## Tuning Ga2SbP (R3m) to a set lattice parameter a through the share of Ga replaced by Cd

For Ga2SbP (R3m), the share of Ga replaced by Cd is changed until the lattice parameter a comes to 4.084 Å, within 0.003 Å. Method: r2SCAN. Program: VASP. Runs are available only at 0, 7.14, 12.5 and 25 %.

Starting at 0 % gives 4.097 Å.

First run: extreme setting, value too high. Remaining settings lie on one side. Run at 7.14 % gives 4.083 Å. This meets the target. At 7.14 % the value is 4.083 Å. The search took two runs.